## Finding the biaxial strain in the (0001) plane at which Al3In2P5 (R3m) reaches a given mean nearest-neighbour distance

Our task is to locate the biaxial strain in the (0001) plane that brings the mean nearest-neighbour distance of Al3In2P5 (R3m) to 2.4012 Å, within 0.0010 Å, by means of PET-MAD-S 1.6 calculations in UPET. Only the settings -2, -1, 0, +1 and +2 % may be used for runs. Intermediate values are not accessible.

Starting at 0 %, we obtain 2.4134 Å. Because stretching a crystal usually moves its atoms apart, a result that is too high tells us on which side of the current setting to look. The next run uses -2 % and yields 2.4014 Å. The result is within the tolerance, so the target of 2.4012 Å is met and no further runs are needed.